Which of 9 crystals of space group Amm2 that contain silver has a formation energy of 0.0982 eV/atom, within 0.0100 eV/atom? I calculate the formation energy one candidate at a time with PBEsol in VASP.

For each candidate, the volume per atom is already known from earlier calculations:

```
candidate    volume per atom (Å³)
Ag3Ru3Mo2                   14.97
Ag5PS4Cl2                   20.49
In3Ag7Au2                   18.12
NiCu2Ag3Pb2                 17.11
Y2Mg3Ag5                    21.57
Ag5BiS4Cl2                  22.38
Al2Ni2CuAg                  14.87
In3Cu3Ag4                   17.13
In2AgAuSn                   21.61
```

Earlier results for crystals of space group Amm2 that contain silver show that those with a larger volume per atom mostly have a lower formation energy. I use this to guide the choice. My first run is for In3Ag7Au2. The formation energy is −0.0043 eV/atom. That is too low, so I turn to a crystal with a smaller volume per atom: NiCu2Ag3Pb2, at 17.11 Å³. It gives 0.1857 eV/atom. A straight line through the last two results puts the target at a volume per atom of about 17.58 Å³. Of those left, In3Cu3Ag4 comes nearest (17.13 Å³), and it gives 0.0964 eV/atom. This is the crystal I was looking for, so the search ends here.